### Screening crystals that contain tellurium for a given band gap

Among 12 crystals that contain tellurium, which has a band gap of 1.0 eV, within 0.1 eV? To find out, we calculated the band gap of one candidate at a time with r2SCANh in VASP. We did not relax the structures again. They had already been relaxed with PBE. Before the search, the mean atomic mass of each candidate was already available. It is listed below.

```json
[
  {"candidate": "In2Te3", "structure": "Imm2", "mean atomic mass (u)": 122},
  {"candidate": "CsRbCa2Y2Te6", "structure": "Amm2", "mean atomic mass (u)": 103},
  {"candidate": "ZnCdTe2", "structure": "P-4m2", "mean atomic mass (u)": 108},
  {"candidate": "Zn2TeSe", "structure": "P3m1", "mean atomic mass (u)": 84},
  {"candidate": "SiTe2", "structure": "I-42d", "mean atomic mass (u)": 94},
  {"candidate": "Hg4Te3Se", "structure": "R3m", "mean atomic mass (u)": 158},
  {"candidate": "CsRbCa2Y2Te6", "structure": "C2/m", "mean atomic mass (u)": 103},
  {"candidate": "Zn2Cd2Te3Se", "structure": "R3m", "mean atomic mass (u)": 102},
  {"candidate": "Ba2WTeO8", "structure": "I-4", "mean atomic mass (u)": 60},
  {"candidate": "Pb2TeSe", "structure": "P3m1", "mean atomic mass (u)": 155},
  {"candidate": "Hg2TeSe", "structure": "P-4m2", "mean atomic mass (u)": 152},
  {"candidate": "CdHg4Te5", "structure": "I-4m2", "mean atomic mass (u)": 155}
]
```

In earlier results for crystals that contain tellurium, the mean atomic mass and the band gap mostly move in opposite directions, so that a higher mean atomic mass goes with a smaller band gap. We use this to pick candidates. Starting with Zn2Cd2Te3Se, we obtain a band gap of 1.4 eV. The value lies above the target. A crystal with a higher mean atomic mass is therefore next: ZnCdTe2, whose mean atomic mass is 108 u. It gives 1.8 eV. With ZnCdTe2, the result went the wrong way, which means the mean atomic mass is not all that counts. We nevertheless continue the search. Since the result is too high, we moved to a higher mean atomic mass and calculated In2Te3 (122 u), obtaining 1.0 eV. This crystal is the one we were looking for, and the search ends here.